Finding the biaxial strain in the (001) plane that gives W2Mo (Cmme) the wanted density

The aim is to find the biaxial strain in the (001) plane at which W2Mo (Cmme) reaches a density of 15.68 g/cm³, to within 0.03 g/cm³. We use PET-MAD-S 1.6 calculations, run in UPET. The workflow supports runs at 0, +1.2, +2.4 and +3.6 % and at no other settings.

We start at +1.2 %, which gives 15.90 g/cm³.

The value so far is too high. Since stretching a crystal usually lowers its density, the next setting to try is +2.4 %, which gave 15.67 g/cm³.

That is within the tolerance, so the search stops here.